The target was a band gap of 1.821 eV, within 0.040 eV, among 12 crystals that contain phosphorus. Calculations used HSE06+D3(BJ) in VASP 6.6.1, one candidate at a time. The calculations used structures relaxed beforehand with PBEsol. The mean atomic mass of each candidate was already known and is listed below.

<table>
<tr><th>candidate</th><th>structure</th><th>mean atomic mass (u)</th></tr>
<tr><td>AlIn4As3P2</td><td>C2</td><td>77.30</td></tr>
<tr><td>Al2Ga3InP6</td><td>P3m1</td><td>46.98</td></tr>
<tr><td>Ga4InP5</td><td>I-4</td><td>54.86</td></tr>
<tr><td>In2AsP</td><td>R3m</td><td>83.88</td></tr>
<tr><td>Al3AsP2</td><td>P3m1</td><td>36.30</td></tr>
<tr><td>MgGeP2</td><td>I-42d</td><td>39.72</td></tr>
<tr><td>Na3PSe4</td><td>I-43m</td><td>51.98</td></tr>
<tr><td>Ga3AsP2</td><td>P3m1</td><td>57.67</td></tr>
<tr><td>Al2GaIn3As3P3</td><td>Cm</td><td>65.49</td></tr>
<tr><td>GaInP2</td><td>P3m1</td><td>61.62</td></tr>
<tr><td>InCuSn2P4</td><td>I-4</td><td>67.46</td></tr>
<tr><td>In3AsP2</td><td>P3m1</td><td>80.22</td></tr>
</table>

The choice of candidates followed a trend seen in earlier results for crystals that contain phosphorus: where the mean atomic mass was higher, the band gap was mostly smaller.

For In2AsP, the first candidate, the result was 0.847 eV.

Too low. A lower mean atomic mass was sought, and Ga4InP5, at 54.86 u, gave 2.352 eV.

Linear estimate of the mean atomic mass at the target: about 65.10 u. Nearest remaining candidate: Al2GaIn3As3P3 (65.49 u). Result: 1.849 eV.

It matched 1.821 eV within the tolerance, which identified it as the crystal looked for. The search took three runs.